## Finding a wanted maximum zone-centre phonon frequency without LO shift among crystals of space group I4/mmm

Which of 14 crystals of space group I4/mmm has a maximum zone-centre phonon frequency without LO shift of 496 cm⁻¹, within 20 cm⁻¹? You calculate the maximum zone-centre phonon frequency without LO shift for one candidate at a time with MACE-MPA-0 in MACE.

Here is the known mean atomic mass of each candidate.

```
candidate    mean atomic mass (u)
Sr2Zr2Ni3O8                  44.1
AlPt2                       139.0
AgW4                        168.6
V7Ir                         68.6
Sr2WO4                       60.4
InCd2SbO2                    82.2
Zr2N2O                       45.3
Co4Ir                        85.6
Sc3InN4                      38.2
HfW2CN2                      97.7
SmHfSi                      119.0
MoSi2                        50.7
Zr2HfSe6                     92.8
Cs2InAuBr6                  105.7
```

We pick candidates with a simple rule that holds for crystals of space group I4/mmm: a higher mean atomic mass usually comes with a lower maximum zone-centre phonon frequency without LO shift.

The first candidate is Zr2HfSe6, and its maximum zone-centre phonon frequency without LO shift comes out as 174 cm⁻¹.

Too low, so you choose Sc3InN4, whose mean atomic mass is lower at 38.2 u. The calculation gives 502 cm⁻¹.

That matches the target of 496 cm⁻¹, and the search ends after two runs.